## Finding the pressure at which Zr3HfO8 (Cmmm) has a desired lattice parameter a

Using UPET 0.3.1 with PET-MAD-S 1.6, we searched for the pressure that brought the lattice parameter a of Zr3HfO8 (Cmmm) to 7.176 Å, within a tolerance of 0.003 Å. Only the settings 0, 2, 4 and 6 GPa were available for the calculations.

The starting point was 4 GPa, with a result of 7.139 Å.

The value obtained so far was too low. Since pressure usually shortens the lattice parameters, the search moved to 2 GPa, which gave 7.157 Å.

Drawing a straight line through the last two points gave an estimate of about -0.1 GPa. The nearest available setting was 0 GPa, which gave 7.176 Å.

This met the target of 7.176 Å within the tolerance, completing the search after three runs.

For reference, the complete set of runs is tabulated below in the order of execution.

```
pressure (GPa)  a (Å)
4               7.139
2               7.157
0               7.176
```